Below, 15 crystals of space group P4/mmm are examined one at a time until one has a formation energy within 0.1000 eV/atom of -2.6097 eV/atom. Each formation energy is calculated with PBE in VASP. The table below gives the mean atomic mass of every candidate, which is known beforehand.

| candidate | mean atomic mass (u) |
|---|---|
| Rb2SnPbCl6 | 70.95 |
| KLaV2O6 | 37.59 |
| Ca2VCoO6 | 28.60 |
| Ca2TiMnO6 | 27.90 |
| Fe5Co4Pd | 62.14 |
| Al9CuAg2 | 43.51 |
| NbCo2Ni | 67.37 |
| NaSc2HgTe4 | 102.99 |
| MnFePd6 | 93.66 |
| CoNi2RuSi8 | 41.84 |
| NaAuCl2 | 72.72 |
| Nb6PdPt | 107.37 |
| SrMnNO2 | 37.71 |
| SrTi2PbO6 | 48.65 |
| RbLaRu2O6 | 52.25 |

For crystals of space group P4/mmm, earlier results suggest that a higher mean atomic mass usually comes with a higher formation energy, and the search follows this.

For the first candidate, CoNi2RuSi8, the formation energy comes out as -0.3918 eV/atom. The result lies above the target, so the search moves to a lower mean atomic mass. Ca2TiMnO6, at 27.90 u, gives -2.6766 eV/atom. That matches the target of -2.6097 eV/atom, so this crystal is the one sought.